# Finding the pressure that gives NbRuN2 (P4/mmm) the wanted mean nearest-neighbour distance

At which pressure does the mean nearest-neighbour distance of NbRuN2 (P4/mmm) reach 2.140 Å, within 0.001 Å? To answer this, we ran PBE calculations in VASP. We only have calculations at 0, 3, 6, 9 and 12 GPa, so those are the settings to choose from.

A first calculation at 0 GPa comes out at 2.158 Å. The value so far is too high. Since pressure usually brings the atoms closer together, the next setting to try is 6 GPa, which gives 2.146 Å.

A straight line through the last two runs reaches the target at about 9.0 GPa. The nearest available setting is 9 GPa, which gives 2.140 Å. That is within the tolerance, so the search stops here.